At which biaxial strain in the (010) plane does the volume per atom of TaNbAsP (Imm2) come to 16.22 Å³, within 0.03 Å³? Calculations with r2SCAN in VASP 6.6.1 give the answer. Keep in mind that runs exist for -3.6, -2.4, -1.2 and 0 % only.

A first calculation at 0 % yields 16.67 Å³. At this point the result is too high. It is known that stretching a crystal usually gives it more volume. The search therefore continues with -1.2 %, and the value becomes 16.45 Å³. The last two runs, joined by a straight line, point to about -2.5 %. The nearest available setting is -2.4 %. It gives 16.23 Å³. This meets the target within the tolerance. In total the search took three runs.

The runs described so far are summarised below, in the order in which they were made.

```
strain (%)  volume per atom (Å³)
0                          16.67
-1.2                       16.45
-2.4                       16.23
```